Among 12 crystals of three elements, I searched for the one whose elastic constant C12 is 129.64 GPa, with a tolerance of 4.00 GPa. I calculated the elastic constant C12 for each candidate in turn using LDA in Quantum ESPRESSO.

The table below lists the volume per atom of each candidate, taken from earlier calculations.

| candidate | volume per atom (Å³) |
|---|---|
| TiNiGe (half-Heusler) | 14.159 |
| Hg2SeS (P3m1) | 26.286 |
| RbGaF4 (I-4m2) | 15.787 |
| LaSc3B (Pm-3m) | 21.316 |
| LiBS2 (P3m1) | 14.302 |
| ZnHg2Te3 (I-4m2) | 31.311 |
| BaMgGe (half-Heusler) | 30.528 |
| MgCN2 (R-3m) | 10.444 |
| Al2PN (R-3m) | 11.563 |
| Sc3AlN (Pm-3m) | 16.213 |
| ZrGeO4 (I-4m2) | 12.168 |
| Al4AsP3 (P-43m) | 20.594 |

I chose the next candidate based on earlier results for crystals of three elements, where a larger volume per atom usually comes with a lower elastic constant C12.

The first candidate I calculated was Hg2SeS, and its elastic constant C12 came out as 54.20 GPa.

The value was too low. I therefore picked Al2PN, with a smaller volume per atom of 11.563 Å³, and got 127.57 GPa.

I took this crystal as the answer, having made two runs.